Setting the maximum zone-centre phonon frequency without LO shift of GaInAsP (R3m) by varying the strain along [0001] under uniaxial stress

At which strain along [0001] under uniaxial stress does the maximum zone-centre phonon frequency without LO shift of GaInAsP (R3m) reach 297.3 cm⁻¹, within 0.4 cm⁻¹? Runs with PET-OMat-S in UPET 0.3.1 answer this. The available settings are -0.75, 0, +0.75 and +1.5 %. No other setting can be run.

The first run, at -0.75 %, gives 306.2 cm⁻¹. The first run used the setting at one end of the range, and its result was too high. Only settings on one side remain, so the next run used +0.75 %, which gave 300.8 cm⁻¹. By a straight line through the last two runs, the target lies at about +1.72 %. Taking the nearest setting, +1.5 %, the result is 297.4 cm⁻¹. That result is within the tolerance, and the search stops after three runs.